Calculations in Quantum ESPRESSO with PBE give the minimum optical phonon frequency of one candidate at a time. The search covers 8 crystals that contain selenium. The target is 50 cm⁻¹, within 1 cm⁻¹. Known beforehand is the mean atomic mass of each candidate:

| candidate | structure | mean atomic mass (u) |
|---|---|---|
| Hg2SeS | P3m1 | 128.05 |
| PbSe | P6_3/mmc | 143.09 |
| Sc2BeP2Se | P-6m2 | 39.97 |
| Zn3CdSe2S2 | P3m1 | 66.33 |
| MgZn2HgSe4 | Pmm2 | 83.94 |
| MgZnSe2 | P3m1 | 61.91 |
| MgCd2Se3 | I-4m2 | 81.01 |
| Zn2TeSe | P-4m2 | 84.33 |

A rule from earlier results applies to crystals that contain selenium. Those with a higher mean atomic mass mostly have a lower minimum optical phonon frequency. So the mean atomic mass guides the choice.

For Hg2SeS, the first candidate, the calculation gives 21 cm⁻¹. This falls short. A lower mean atomic mass should help, so Zn3CdSe2S2 is tried. Its mean atomic mass is 66.33 u, its result 35 cm⁻¹. Below target, so the search turns to a lower mean atomic mass. Sc2BeP2Se has 39.97 u and gives 50 cm⁻¹. That is close enough to 50 cm⁻¹. The search ends after three runs.